Which of 9 films that contain aluminium has an ionisation energy of 5.81 eV, within 0.05 eV, was determined by calculating the ionisation energy of the candidates one by one with PBE in Quantum ESPRESSO.

Below, the band gap known from earlier calculations is tabulated for each of the candidates.

```json
[
  {"candidate": "AlGaPN(11-20)", "crystal structure": "R3m", "film": "3.5 Å", "band gap (eV)": 2.40},
  {"candidate": "Ga3AlN4(010)", "crystal structure": "Cm", "film": "6.4 Å", "band gap (eV)": 1.97},
  {"candidate": "Al2InN3(11-20)", "crystal structure": "P3m1", "film": "8.1 Å", "band gap (eV)": 1.04},
  {"candidate": "ScAlGaN3(11-20)", "crystal structure": "P3m1", "film": "4.6 Å", "band gap (eV)": 0.45},
  {"candidate": "CsAlBr4(100)", "crystal structure": "Pnma", "film": "12.6 Å", "band gap (eV)": 4.33},
  {"candidate": "Al2PN(11-20)", "crystal structure": "R3m", "film": "7.0 Å", "band gap (eV)": 1.36},
  {"candidate": "Al4SbAs3(11-20)", "crystal structure": "R3m", "film": "6.2 Å", "band gap (eV)": 0.16},
  {"candidate": "Al2CS(11-20)", "crystal structure": "P3m1", "film": "5.2 Å", "band gap (eV)": 0.82},
  {"candidate": "AlGa3InAs5(010)", "crystal structure": "Cm", "film": "8.3 Å", "band gap (eV)": 1.13}
]
```

For films that contain aluminium, earlier results indicate that the ionisation energy is mostly higher when the band gap is larger. This relation was applied in selecting the candidates. The search was started with Al4SbAs3(11-20), giving 5.13 eV. As the value was too low, AlGa3InAs5(010) was taken next because of its larger band gap of 1.13 eV. A value of 5.03 eV was obtained. With AlGa3InAs5(010), the result departed from the target despite the rule of thumb, so the band gap is evidently not decisive on its own. The search was then continued. As the value was too low, AlGaPN(11-20) was taken next because of its larger band gap of 2.40 eV. A value of 5.84 eV was obtained. Since this result lies within the tolerance, the search was concluded with this crystal.